## Biaxial strain in the (0001) plane needed for a chosen volume per atom in ZrSiO4 (P6_3mc)

This search finds the biaxial strain in the (0001) plane for which the volume per atom of ZrSiO4 (P6_3mc) equals 24.54 Å³ within 0.03 Å³. Calculations: rigid-ion Morse, LAMMPS. Calculations exist for 0, +1, +2 and +3 % and for no other settings.

First run: 0 %, giving 24.37 Å³. Because stretching a crystal usually gives it more volume, a result that is too low calls for a move toward +1 %. That run gives 24.56 Å³.

The result meets the tolerance. We stop here. Exactly 24.54 Å³ would need about +0.89 %, by interpolation between runs.